To find a volume per atom of 11.51 Å³, within 0.70 Å³, among 11 crystals with the spinel structure, we calculate the volume per atom of single candidates in turn, with SevenNet-0 in SevenNet.

The table below lists the mean atomic mass of each candidate, which is already known.

| candidate | mean atomic mass (u) |
|---|---|
| In2CuO4 | 51.0 |
| In2FeO4 | 49.9 |
| Al2CoO4 | 25.3 |
| Y2CdS4 | 59.8 |
| MnCr2O4 | 31.8 |
| Sc2ZnSe4 | 67.3 |
| La2CdS4 | 74.1 |
| LiMn2Te4 | 89.6 |
| LiMn2Se4 | 61.8 |
| ZnCr2O4 | 33.3 |
| LiMn2S4 | 35.0 |

For crystals with the spinel structure, earlier results suggest that mean atomic mass and volume per atom mostly rise together. A candidate with a higher mean atomic mass is therefore likely to have a larger volume per atom, and we choose accordingly.

1. Our first candidate, In2FeO4, has a volume per atom of 13.45 Å³.
2. Since we are above the target, we choose a crystal with a lower mean atomic mass. LiMn2S4, at 35.0 u, gives 17.07 Å³.
3. Contrary to the rule of thumb, LiMn2S4 took us further from the target. The mean atomic mass is evidently not the only factor, so we carry on. Since we are above the target, we choose a crystal with a lower mean atomic mass. MnCr2O4, at 31.8 u, gives 11.35 Å³.

This value is within the tolerance, so this crystal is the one we wanted.